## Screening crystals that contain lanthanum by effective electron mass

Using PBE in FLEUR MaX-R8.1, I calculated the effective electron mass for one candidate at a time, to find which of 11 crystals that contain lanthanum reaches 0.32 mₑ within 0.06 mₑ.

Earlier calculations provide the minimum direct gap for all of the candidates, which I list here.

| candidate | structure | minimum direct gap (eV) |
|---|---|---|
| LaIO | P4/nmm | 3.3 |
| LaF3 | Fm-3m | 5.0 |
| LaH2Cl | P6/mmm | 2.5 |
| SrLaZnSbO6 | F-43m | 2.1 |
| LaScO3 | P3m1 | 3.7 |
| LaYAl2O6 | R32 | 4.6 |
| LaLuSc2O6 | R32 | 3.8 |
| LaLuAl2O6 | R32 | 4.9 |
| LaAl2BiO6 | R32 | 2.8 |
| LaAl2BiO6 | R3 | 3.3 |
| LaSc2BiO6 | R32 | 1.9 |

Earlier results for crystals that contain lanthanum show that those with a larger minimum direct gap mostly have a larger effective electron mass. I used this to guide the choice of candidates.

The search began with LaIO, which gave 1.03 mₑ. As the value was too high, I moved to LaAl2BiO6 (R32), whose minimum direct gap of 2.8 eV is smaller. It gave 0.33 mₑ. The search can stop here, as this crystal matches the target value, 0.32 mₑ.